The goal was to find, among 9 crystals that contain copper, a crystal with a minimum direct gap of 0.258 eV, give or take 0.020 eV. Candidates were calculated one by one with revPBE in GPAW. The structures used here had first been relaxed with PBE.

For each candidate, the mean atomic mass was known beforehand:

```
candidate	mean atomic mass (u)
InCu7O4 (C2/m)	51.97
ScInCu2O4 (P-3m1)	43.86
AlInCu2O4 (P-3m1)	41.61
Cu2BiSbS4 (P2_1/m)	73.26
CuBr (zinc blende)	71.72
GaCuS2 (I-42d)	49.35
GaInCu2O4 (P-3m1)	46.95
AlCuTe2 (I-42d)	86.43
AlCuO2 (R-3m)	30.63
```

For crystals that contain copper, earlier results suggested that a higher mean atomic mass usually meant a smaller minimum direct gap, so the search followed that lead.

The first candidate was GaInCu2O4, with a minimum direct gap of 0.825 eV. Since the value was above the target, CuBr was tried next, with a higher mean atomic mass of 71.72 u. The result was 0.248 eV. That was close enough to 0.258 eV, so this crystal was the one the search had been looking for. It took two runs.